# Matching a wanted lattice thermal conductivity at 300 K within crystals of space group Imm2

Among 9 crystals of space group Imm2, one with a lattice thermal conductivity at 300 K of 17 W/(m K), within 2 W/(m K), is sought. Calculations use PET-OMat-S in UPET, for one candidate at a time. The table below gives the transverse speed of sound of every candidate. These values come from earlier calculations.

| candidate | transverse speed of sound (km/s) |
|---|---|
| CdHg2S3 | 1.655 |
| In3Sb2P | 2.060 |
| Ga2InN3 | 3.679 |
| AlGa2Sb2As | 2.547 |
| Al3Sb2P | 2.996 |
| Ga3Sb2P | 2.568 |
| MgHg2S3 | 1.762 |
| Al2Se2S | 2.298 |
| Ga2InP3 | 3.085 |

Earlier work on crystals of space group Imm2 shows a trend. A higher transverse speed of sound mostly comes with a higher lattice thermal conductivity at 300 K. The next candidate is chosen with this in mind.

We start with Al2Se2S. The calculated lattice thermal conductivity at 300 K is 9 W/(m K).

The result is too low. We turn to a higher transverse speed of sound and choose Ga3Sb2P (2.568 km/s). It yields 16 W/(m K).

This is the crystal that was looked for. The search took two runs.